# Finding the share of Sn replaced by Pb that gives GeSnSe2 (single layer) a target band gap

For GeSnSe2 (single layer), I searched for the share of Sn replaced by Pb that brings the band gap to 1.524 eV ± 0.010 eV. All runs used HSE06 in VASP 6.6.1. Before these calculations, I relaxed all structures with PBEsol. My runs are restricted to a fixed set of settings, namely 0, 33.3, 66.7 and 100 %.

I started at 33.3 % and obtained 1.437 eV. The value is below the target. To find the direction, I tried 100 %, which gave 1.588 eV. From a straight line through the last two runs I expected the target near 72 %. The run at 66.7 %, the nearest setting, gave 1.520 eV. The result lies within the tolerance of the target, so no further runs are needed.